Which of 10 crystals that contain nitrogen has an effective electron mass of 0.35 mₑ, within 0.02 mₑ? We calculate the effective electron mass with HSE06 in VASP, one candidate at a time. The structures used here come from an earlier relaxation with r2SCAN. We already know the band gap of each candidate from earlier calculations:

\begin{tabular}{lrr}
\hline
candidate & structure & band gap (eV) \\
\hline
ScGa5N6 & P3m1 & 3.301 \\
Mg2TaN3 & C2/m & 2.123 \\
ScAl5N6 & P3m1 & 4.320 \\
BaHfN2O8 & P-3m1 & 5.065 \\
HfSi3Ge2N8 & Cc & 4.534 \\
Sc2AlGaN4 & P3m1 & 3.940 \\
Si3Ge2SnN8 & Cc & 4.329 \\
YSc2In2N5 & R3m & 2.260 \\
ScIn2N3 & Immm & 1.810 \\
Sc2In2BN5 & R3m & 1.979 \\
\hline
\end{tabular}

To choose, we use what earlier results show for crystals that contain nitrogen. Those with a larger band gap mostly have a larger effective electron mass as well. We begin with ScAl5N6 and get 1.02 mₑ. The result is too high. We move to a smaller band gap and take ScIn2N3 (1.810 eV). It gives 0.16 mₑ. A straight line through the last two results puts the target at a band gap of about 2.365 eV. Of the crystals left, YSc2In2N5 comes nearest, at 2.260 eV. It gives 0.55 mₑ. A linear estimate through the last two points gives a band gap of about 2.029 eV. Among the remaining crystals, Sc2In2BN5 is nearest (1.979 eV). We get 0.36 mₑ. So the search ends here, after four runs. This is the crystal we wanted.